# Density of Cu3AgBr4 (P-43m) as a function of biaxial strain in the (001) plane

At what biaxial strain in the (001) plane does Cu3AgBr4 (P-43m) have a density of 5.010 g/cm³, within 0.005 g/cm³? Calculations with PBE in GPAW 26.7.0 answer this. Of all possible settings, only -2, -1, 0, +1 and +2 % are covered by calculations.

A first calculation at +2 % returns 4.993 g/cm³. At this point the value is too low. From physics, stretching a crystal usually lowers its density, so +1 % comes next, with a result of 5.012 g/cm³. The search is complete after two runs, since the result lies within the tolerance. By interpolation, the setting for exactly 5.010 g/cm³ is about +1.11 %.